# Searching crystals of space group Pmm2 that contain nickel for a target transverse speed of sound

This search asks which of 12 crystals of space group Pmm2 that contain nickel has a transverse speed of sound of 3.380 km/s, within 0.040 km/s. We calculate the transverse speed of sound with MACE-MPA-0 in MACE 0.3.16, one candidate at a time. The following table gives the known mean atomic mass for all candidates.

```
candidate    mean atomic mass (u)
FeCo2Ni4Au                  75.68
Fe2Ni6Pd3Pt                 81.52
Fe3Co2Ni7                   58.02
Al4Ni2PtIr                  76.58
FeNiCuPd                    71.13
Ni2AgAu                    105.56
FeCo2Ni4Ag                  64.54
Ni2CuSn                     74.91
NiCu2Ir                     94.50
FeCo2Ni4Cu                  59.00
Al4Ni2RhIr                  65.06
AlNiCuRh                    63.03
```

The search draws on a trend from earlier results: crystals of space group Pmm2 that contain nickel with a higher mean atomic mass mostly have a lower transverse speed of sound.

The search begins with Al4Ni2PtIr, which gives 2.323 km/s. The result falls short of the target. We pick Fe3Co2Ni7, with a lower mean atomic mass of 58.02 u, and obtain 3.354 km/s. With this result inside the tolerance, the search is complete.